The task is to find a crystal among 11 crystals that contain sulfur whose formation energy is -0.433 eV/atom. A deviation of 0.080 eV/atom is allowed. We calculate one candidate after another with SevenNet-l3i5 in SevenNet. We already have the mean atomic mass of each candidate. The table shows these values.

```
candidate     structure  mean atomic mass (u)
AlAgTeS             R3m                  73.6
GaHgSbS             R3m                 106.0
Pb7Se2S5           C2/m                 126.3
CaSO4              Cmcm                  22.7
Ba3PbS2O10           Cm                  52.7
GePb5Se2S4         C2/m                 116.2
Hg3SeS2            P3m1                 124.1
Li3PSe2S2       P-42_1m                  34.2
Mg3S2               R32                  27.4
ZnAu2GeSe2S2       Fmm2                  94.3
Mg3SO2            P-3m1                  22.8
```

Earlier data on crystals that contain sulfur help here. In these, the formation energy is mostly higher where the mean atomic mass is higher. This tells us which candidate to try.

CaSO4 is calculated first. Its formation energy is -2.204 eV/atom.

This is too low. So we pick a crystal with a higher mean atomic mass: GePb5Se2S4, with 116.2 u. It gives -0.472 eV/atom.

The tolerance is met. We have found the crystal we were looking for.